### Which of the crystals that contain lanthanum has the wanted mean nearest-neighbour distance

Which of 14 crystals that contain lanthanum has a mean nearest-neighbour distance of 2.608 Å, within 0.040 Å? The mean nearest-neighbour distance is calculated with MACE-MPA-0 in MACE, one candidate at a time.

The table below lists each candidate with its mean atomic mass, which is known in advance.

```
candidate	mean atomic mass (u)
LaGa2Pd (Cmmm)	96
LaSc2AlO6 (P-3m1)	35
LaAl2SbO6 (P4/mmm)	41
LaCr2BO6 (R32)	35
LaIrGe3 (I4mm)	110
LaYB4C4 (P4/m)	32
LaTi3Si4 (Pm)	49
La3TiBi2O9 (Cmmm)	68
La4Se3N2 (Pnnm)	91
La2GaRuO6 (P4/mmm)	54
La4P2S3 (P-6m2)	79
La2PtSnO6 (R-3)	69
La2MoSbS2 (P-4m2)	93
Sr2LaTaO6 (P4/mmm)	59
```

To choose among the candidates, we use what earlier results for crystals that contain lanthanum show: a higher mean atomic mass mostly comes with a larger mean nearest-neighbour distance. The search starts with LaTi3Si4, which gives 2.538 Å. The result falls short, and the next choice is La2GaRuO6, whose mean atomic mass of 54 u is higher. It yields 2.114 Å. The rule of thumb fails for La2GaRuO6, whose result lies further from the target. Something besides the mean atomic mass plays a part, and the search continues. Since the result lies below the target, we turn to a crystal with a higher mean atomic mass. This is La4Se3N2, at 91 u, and it gives 2.623 Å. This crystal is the one that was looked for, so the search ends here.